### Target band gap: a search over crystals that contain magnesium

Target: a band gap of 2.8 eV, within 0.2 eV, among 9 crystals that contain magnesium. Candidates are computed one by one using DD-PBE0 in VASP. Structures were relaxed beforehand with r2SCAN.

The mean atomic mass is already known for all candidates:

| candidate | mean atomic mass (u) |
|---|---|
| Mg2GeSnO6 (R3) | 33.59 |
| Mg2GeSnS6 (R3) | 43.23 |
| MgO (P4_2/mnm) | 20.15 |
| MgGeN2 (I-42d) | 31.24 |
| MgBeSe2 (P-4m2) | 47.81 |
| MgH2 (Pnma) | 8.77 |
| MgZn2S3 (R3m) | 41.87 |
| Mg2AlAgTe4 (I-42m) | 86.73 |
| MgZnCd2Te4 (Amm2) | 103.11 |

Earlier results show that, for crystals that contain magnesium, the band gap is mostly smaller when the mean atomic mass is higher. This guides which candidate comes next.

Starting with MgBeSe2, the band gap comes out as 4.0 eV. Above the target, hence Mg2AlAgTe4 next, whose mean atomic mass of 86.73 u is higher. Result: 2.7 eV. This lies close enough to the target of 2.8 eV, which makes this crystal the answer.